At which biaxial strain in its plane does the mean nearest-neighbour distance of Ti2Te3S (single layer) reach 2.5827 Å, within 0.0020 Å? Calculations with PBEsol in Quantum ESPRESSO 7.5 answer this. The available settings are limited to -3, -1.5, 0, +1.5 and +3 %.

A first calculation at 0 % yields 2.5731 Å. So far the value is too low. It is known that stretching a crystal usually moves its atoms apart. This points to +3 % as the next setting. The result is 2.5933 Å.

By a straight line through the last two results, the target lies at about +1.4 %. The nearest setting available is +1.5 %. There the result is 2.5821 Å. The result is close enough to the target. No further runs are needed.